This entry determines the biaxial strain in the (0001) plane at which the density of TaNbAg2O6 (R3) reaches 7.670 g/cm³, within 0.010 g/cm³, using MACE-MPA-0 calculations in MACE 0.3.16. Runs exist for -2, -1, 0 and +1 % only.

At +1 %, the starting point, the result is 7.585 g/cm³. It is known that stretching a crystal usually lowers its density. With the current value too low, the next run uses 0 % and yields 7.668 g/cm³. That result meets the target of 7.670 g/cm³ within the tolerance, so no further runs are needed.